Which of 9 crystals that contain lead has a Fermi velocity of 6.015 ×10⁵ m/s, within 0.200 ×10⁵ m/s? The candidates were calculated one at a time with PBEsol in Elk to answer this. The crystal structures used here had been relaxed beforehand with r2SCAN.

The mean atomic mass, already known for each candidate, is listed in the following table.

```json
[
  {"candidate": "PdPb (NiAs type)", "mean atomic mass (u)": 156.8},
  {"candidate": "SiPb3 (P-4m2)", "mean atomic mass (u)": 162.4},
  {"candidate": "Al2Pb (CdI2 type)", "mean atomic mass (u)": 87.1},
  {"candidate": "Ga2Pb (CdI2 type)", "mean atomic mass (u)": 115.5},
  {"candidate": "RhPb (NiAs type)", "mean atomic mass (u)": 155.1},
  {"candidate": "SiPb (I-4m2)", "mean atomic mass (u)": 117.6},
  {"candidate": "GePb (zinc blende)", "mean atomic mass (u)": 139.9},
  {"candidate": "PtPb (NiAs type)", "mean atomic mass (u)": 201.1},
  {"candidate": "IrPb (NiAs type)", "mean atomic mass (u)": 199.7}
]
```

Since earlier results for crystals that contain lead mostly pair a higher mean atomic mass with a lower Fermi velocity, candidates were chosen with this in mind.

SiPb is taken first, and its Fermi velocity comes to 11.636 ×10⁵ m/s.

The value is too high, which points to a crystal with a higher mean atomic mass, and IrPb, whose mean atomic mass is 199.7 u, yields 6.033 ×10⁵ m/s.

That matches 6.015 ×10⁵ m/s within the tolerance, so this crystal is the one being looked for.